# AlCo (CsCl type): finding the pressure that gives a chosen lattice parameter a

This section determines the pressure at which AlCo (CsCl type) attains a lattice parameter a of 2.8198 Å, with a tolerance of 0.0020 Å. All runs use PBEsol in ABINIT. Calculations can be run only at the settings 0, 2.5, 5 and 10 GPa.

A first calculation at 0 GPa gives 2.8272 Å.

The current value is too high. Since pressure usually shortens the lattice parameters, the setting should move accordingly. The next run uses 2.5 GPa. Its value is 2.8155 Å. The search ends without a setting that meets the tolerance. The target of 2.8198 Å is bracketed by the results for 0 GPa and 2.5 GPa, which are neighbours. Of these, 2.5 GPa comes closest, with 2.8155 Å. Between the two results, a straight line meets the target near 1.6 GPa.